### Finding the share of Mg replaced by Cd that gave Mg2ZnO3 (P-3m1) a set lattice parameter a

The question was at which share of Mg replaced by Cd the lattice parameter a of Mg2ZnO3 (P-3m1) came to 3.20 Å, within 0.01 Å. This was answered by PBEsol calculations in the unnamed plane-wave code. We could run the calculations at 0, 25, 50, 75 and 100 %, and at no other settings.

Started at 50 %. Result: 3.09 Å. Since the value was too low and one run gave no direction, the next run was placed at 75 %. Result: 3.15 Å. A straight line through the last two runs reached the target at about 96 %. The nearest available setting was 100 %, which gave 3.20 Å. The run at 100 % gave 3.20 Å, which met the target of 3.20 Å. This took three runs.